## Setting the share of Se replaced by S to get the target band gap for Sb2TeSe2 (R-3m)

My goal was a band gap of 0.420 eV for Sb2TeSe2 (R-3m), within 0.020 eV, by adjusting the share of Se replaced by S. I did the calculations in GPAW at the LDA level. The structures themselves come from an earlier relaxation with PBE+D3(BJ). I can't choose the setting freely. The runs can be done at 25, 50, 75 and 100 % and at no other values.

I began with 25 %, which gave 0.244 eV.

The value from my first run was too low, and that run had used the last setting available in that direction. That left one side only, so I tried 75 % and got 0.426 eV.

This meets the target of 0.420 eV within the tolerance, and I ended the search after two runs.